### Tuning the volume per atom of GaGe2SbTe5 (P3m1) by biaxial strain in the (0001) plane

We looked for the biaxial strain in the (0001) plane at which GaGe2SbTe5 (P3m1) has a volume per atom of 28.27 Å³, to within 0.02 Å³, using rev-vdW-DF2 in VASP. Only the settings -0.5, 0, +0.5 and +1 % were available for the runs.

We started at 0 %, which gave 28.39 Å³.

Because stretching a crystal usually gives it more volume and the last result was too high, the next setting followed directly: -0.5 %. Its run gave 28.27 Å³. The run at -0.5 % gave 28.27 Å³, which met the target of 28.27 Å³. The search took two runs.